**Finding the strain along [001] under uniaxial stress at which Sr2ZrSnO6 (I4/m) has the desired uniaxial stress**

This search concerns Sr2ZrSnO6 (I4/m): which strain along [001] under uniaxial stress brings its uniaxial stress to -3.10 GPa, within 0.50 GPa? Each run is a calculation with MACE-MPA-0 in MACE. Runs may be made at -1.6, -0.8, +0.8 and +1.6 %. No other settings are possible.

The first run, at -0.8 %, gives -2.09 GPa.

As more stretching needs more tensile stress, and the present result is too high, the setting -1.6 % lies on the appropriate side. Its run gives -4.35 GPa.

Since -1.6 % and -0.8 % are neighbours among the available settings and bracket the target of -3.10 GPa without either meeting the tolerance, no suitable setting exists. The better of the pair is -0.8 %, which gives -2.09 GPa. A linear fit between the two results puts the crossing at about -1.16 %.